The question is which of 11 crystals of three elements has a Debye temperature of 177.07 K within 10.00 K. To answer it, we calculate the Debye temperature with PBEsol in VASP, taking the candidates one by one. The following table summarises the volume per atom for all candidates, as obtained in earlier calculations.

| candidate | structure | volume per atom (Å³) |
|---|---|---|
| Li4HI3 | Pm-3m | 23.185 |
| ZnBeS2 | P3m1 | 16.686 |
| La3AlC | Pm-3m | 27.035 |
| KHgTe | C2/m | 34.761 |
| Na2AuSn | F-43m | 20.963 |
| MgHgS2 | P3m1 | 24.004 |
| TaGaC2 | P6_3mc | 13.156 |
| K2PtCl6 | Fm-3m | 25.442 |
| AlInSe3 | Cc | 26.713 |
| RbAu3Se2 | P-3m1 | 28.029 |
| KMnAs | P4/nmm | 23.314 |

Within crystals of three elements, earlier results show that a lower Debye temperature is mostly found together with a larger volume per atom, and we let this guide the choice. Beginning with ZnBeS2, we find a Debye temperature of 465.65 K. This is too high, so a crystal with a larger volume per atom is chosen next: KHgTe, with a volume per atom of 34.761 Å³. It gives 110.64 K. As the last result is too low, we pick RbAu3Se2, whose volume per atom of 28.029 Å³ is smaller, and find 102.90 K. Against the rule of thumb, the result for RbAu3Se2 moved away from the target, so the volume per atom alone does not settle the matter. We proceed with the next step. To raise the result, a candidate with a smaller volume per atom is selected: MgHgS2 (24.004 Å³), giving 209.02 K. By a linear estimate from the last two results, the target should lie at a volume per atom of about 25.216 Å³. The candidate left that comes nearest is K2PtCl6, with 25.442 Å³, and its result is 173.56 K. The search ends with K2PtCl6, whose value of 173.56 K meets the target after five runs.